Finding the biaxial strain in the (001) plane that gives Yb2SO (P4/mmm) a set in-plane stress

The in-plane stress of Yb2SO (P4/mmm) depends on the biaxial strain in the (001) plane. We look for the setting that gives -3.626 GPa, within 0.600 GPa. Each run uses r2SCAN in the unnamed code. We can run the calculation only at -2, -1, +1 and +2 %.

Run one uses +1 % and yields 2.162 GPa. Our current result is too high. Because more stretching needs more tensile stress, we choose -2 % next. That run gives -5.231 GPa. Fit a straight line to the last two points. It predicts the target at about -1.3 %. At -1 %, the nearest setting, we obtain -2.446 GPa. No setting meets the target of -3.626 GPa. The settings -2 % and -1 % are neighbours, and the target lies between their results. Neither result falls within the tolerance. The closest is -1 %, with -2.446 GPa. A straight line between the two results reaches -3.626 GPa at about -1.4 %.